Tuning the volume per atom of SnPb3S4 (Cmmm) through the pressure

Sought is the pressure at which SnPb3S4 (Cmmm) has a volume per atom of 23.569 Å³ (within 0.100 Å³). Calculations with LDA in SIESTA are used for this. Only the settings 0, 2, 4 and 6 GPa can be used for the runs.

At 0 GPa, a value of 24.959 Å³ is found in the first run. Because pressure lowers the volume per atom, a value that is too high indicates on which side the next setting should lie. The setting 4 GPa was taken and yielded 23.604 Å³. With this, the target of 23.569 Å³ is met within the tolerance, and the search is ended.